The task is to find, among 12 single layers, a crystal with an effective hole mass of 0.220 mₑ within 0.020 mₑ. We calculate one candidate after another with r2SCAN+rVV10, using VASP. We first relax all structures with PBE+D3(BJ) and then carry out the calculations on them.

The following table shows the band gap of the candidates, which earlier calculations provide.

| candidate | band gap (eV) |
|---|---|
| Ga2InSe2S | 2.3 |
| MoS2 | 1.9 |
| Mg4H2O5 | 3.3 |
| GaIn5Te2Se4 | 1.4 |
| MoSeS | 1.8 |
| CdI2 | 2.9 |
| WS2 | 2.1 |
| Sn3Se4S2 | 1.1 |
| Al2TeSe | 1.9 |
| Sn2Se3S | 1.1 |
| AuI | 1.9 |
| Hf2SeS3 | 1.2 |

For single layers, earlier results link a larger band gap to a larger effective hole mass in most cases, and this guides the choice. We start with MoS2, whose effective hole mass comes out at 0.560 mₑ. This is above the target, so we pick a crystal with a smaller band gap next: GaIn5Te2Se4, with a band gap of 1.4 eV. It gives 0.257 mₑ. A straight line through the last two results places the target at a band gap of about 1.3 eV. Of the remaining candidates, Hf2SeS3 comes closest (1.2 eV), and it gives 0.236 mₑ. We reach the target with Hf2SeS3, which gives 0.236 mₑ, after three runs in total.